Which of 10 films with (11-20) faces has an electron affinity of 3.74 eV, to within 0.04 eV? To find out, the electron affinity is calculated for one candidate at a time with PBEsol in VASP 6.6.1.

Here are the candidates alongside their band gap, as found in earlier calculations.

| candidate | crystal structure | film | band gap (eV) |
|---|---|---|---|
| MgSiO3(11-20) | R3c | 7.3 Å | 3.656 |
| HgP2(11-20) | P6_3/mmc | 4.9 Å | 0.987 |
| HfTeO(11-20) | P3m1 | 3.5 Å | 2.088 |
| ZnSiN2(11-20) | R3m | 7.6 Å | 1.230 |
| SnPb4Se5(11-20) | R-3m | 8.6 Å | 0.777 |
| Zn2PI(11-20) | R3m | 4.0 Å | 2.612 |
| KSbO3(11-20) | R-3 | 5.4 Å | 2.467 |
| Mg2Zn2SeS3(11-20) | P3m1 | 9.8 Å | 2.498 |
| Sc2Tl5Bi3Te10(11-20) | – | 11 Å, Sc at the surface | 0.489 |
| AlGaAsN(11-20) | P3m1 | 10.6 Å | 0.298 |

Earlier results for films with (11-20) faces show that those with a larger band gap mostly have a smaller electron affinity, which helps to guide the choice.

We start with Zn2PI(11-20), which gives 3.28 eV. Too low, so we turn to a smaller band gap, choosing ZnSiN2(11-20) (1.230 eV), which gives 4.34 eV. A straight line through the last two results puts the target at a band gap of about 2.012 eV. The nearest of the remaining candidates is HfTeO(11-20), at 2.088 eV, and it gives 3.86 eV. From the last two results, the linear estimate is a band gap of about 2.302 eV. KSbO3(11-20) comes nearest among those not yet tried, with 2.467 eV, and gives 3.74 eV. This is the crystal being sought, so the search ends here.